Finding the share of Cl replaced by Br that gives Cs2NaLaCl6 (Fm-3m) a chosen mean nearest-neighbour distance

At which share of Cl replaced by Br does the mean nearest-neighbour distance of Cs2NaLaCl6 (Fm-3m) reach 3.02 Å, within 0.01 Å? This section answers the question with PBEsol calculations in VASP. Calculations are available at 0, 33.3, 66.7, 83.3 and 100 % and at no other settings.

A first calculation at 100 % yields 3.10 Å. The first run was made at an extreme setting, and the result was above the target. This leaves settings on one side only. We therefore try 83.3 % next and obtain 3.04 Å. We are closer now, but not yet there. Going further in the same direction, to 66.7 %, yields 3.02 Å. This is within the tolerance, so the search ends after three runs.